**Lattice parameter c of HfSi3C4 (P3m1) as a function of pressure**

Calculations with r2SCAN in VASP 6.6.1 are used to find the pressure at which HfSi3C4 (P3m1) attains a lattice parameter c of 20.945 Å, to within 0.030 Å. Runs can be carried out at 0, 5, 10, 15 and 20 GPa, and at no other setting.

At 20 GPa, the initial run gives 20.753 Å. Physical reasoning fixes the next step. The present value is too low, and pressure usually shortens the lattice parameters, so the search continues with 10 GPa, giving 20.996 Å. Since the results at 10 GPa and 20 GPa bracket the target, 15 GPa is chosen next. The run gives 20.870 Å. The search ends without a setting that satisfies the tolerance. The results for 10 GPa and 15 GPa, adjacent among the available settings, bracket the target of 20.945 Å without falling within the tolerance of it. The closest result is 20.996 Å, obtained with 10 GPa. A straight line between the two results meets the target near 12.0 GPa.